**Matching a required minimum direct gap within crystals of three elements**

This memo covers a search through 10 crystals of three elements for a minimum direct gap of 2.2 eV, with a tolerance of 0.2 eV. I run HSE06 calculations in the unnamed plane-wave code on one candidate at a time.

The table below gives the known mean atomic mass of each candidate.

\begin{tabular}{lr}
\hline
candidate & mean atomic mass (u) \\
\hline
GaCuSe2 (I-42d) & 72.80 \\
ScB3N4 (P-43m) & 16.68 \\
AlCuSe2 (I-42d) & 62.12 \\
MgTiO3 (R-3) & 24.03 \\
YCuTe2 (I-42d) & 101.91 \\
CsSnBr3 (Pnma) & 98.27 \\
CaNiO2 (Cmcm) & 32.69 \\
Hg3PbTe4 (P-43m) & 164.92 \\
InCuSe2 (I-42d) & 84.08 \\
GeSn4Te5 (I4) & 118.55 \\
\hline
\end{tabular}

Earlier results for crystals of three elements show that those with a higher mean atomic mass mostly have a smaller minimum direct gap. This relation guides the choice among the candidates.

Starting with CsSnBr3, I obtain a minimum direct gap of 3.4 eV.

Since the result is above the target, I picked a crystal with a higher mean atomic mass: GeSn4Te5, at 118.55 u. It gives 0.7 eV.

From the last two runs, a straight line reaches the target at a mean atomic mass of about 107.28 u. I took YCuTe2 (101.91 u), the nearest one left, and got 2.2 eV.

This crystal meets the criterion, so I stopped after three runs.